The goal is a mean nearest-neighbour distance of 2.7662 Å, within 0.0040 Å. The candidates are 8 crystals of space group Im-3m that contain tungsten. We calculate them one after the other with PET-OMat-S, using UPET 0.3.1. Below is the mean atomic mass of each candidate. These values are already known.

```
candidate  mean atomic mass (u)
Ag5W3                     136.4
Au7W                      195.3
TaAg4W3                   145.5
W3Mo5                     128.9
Au3W5                     188.8
Ta5W3                     182.0
CoW7                      168.2
Fe5W3                     103.8
```

Earlier results for crystals of space group Im-3m that contain tungsten show a pattern. Those with a higher mean atomic mass mostly have a larger mean nearest-neighbour distance. This guides our choice. The first candidate is Au7W. The calculation gives 2.8495 Å. The result is too high, so we go to a lower mean atomic mass. The next candidate is CoW7 (mean atomic mass 168.2 u). We get 2.7273 Å. We draw a straight line through the last two results. It points to a mean atomic mass of about 176.8 u. The closest remaining crystal is Ta5W3 (182.0 u). Its result is 2.8247 Å. We made three runs toward the target of 2.7662 Å. None of them found the wanted crystal. By the search rule and these results, its mean atomic mass should be between 168.2 u and 182.0 u. There is no untried candidate in this range. The closest was CoW7, with 2.7273 Å.